Target: a lattice parameter c of 7.737 Å, within 0.001 Å, for ZrHfTaN3 (P3m1). Setting varied: share of N replaced by O. Method: PET-OMAD-S in UPET. Calculations are available only at 0, 3.7, 8.33 and 16.67 %.

Starting at 16.67 %, the value is 7.746 Å.

An extreme setting was tried first and returned a value above the target. The search continues on the one side left, with 8.33 %, which gives 7.742 Å.

Still short of the target after a step in the right direction. Going on to 3.7 % gives 7.738 Å.

That result meets the target of 7.737 Å within the tolerance. The search stops after three runs.